Adjusting strain along [111] under uniaxial stress to bring AlNi3 (Cu3Au type) to a target uniaxial stress

For AlNi3 (Cu3Au type) I look for the strain along [111] under uniaxial stress that brings the uniaxial stress to −2.2 GPa, give or take 0.5 GPa, using PET-OMat-S in UPET. I can only run the calculations at -1.6, -0.8, +0.8 and +1.6 %.

The first setting I try is +1.6 %. Result: 4.8 GPa. More stretching needs more tensile stress. With the current value too high, that points me to +0.8 %, and the run there gives 2.4 GPa. Taking the last two points as a straight line puts the target at roughly −0.73 %, so I go to −0.8 %, the nearest setting. It gives −2.5 GPa. That is inside the tolerance, and I need no further runs.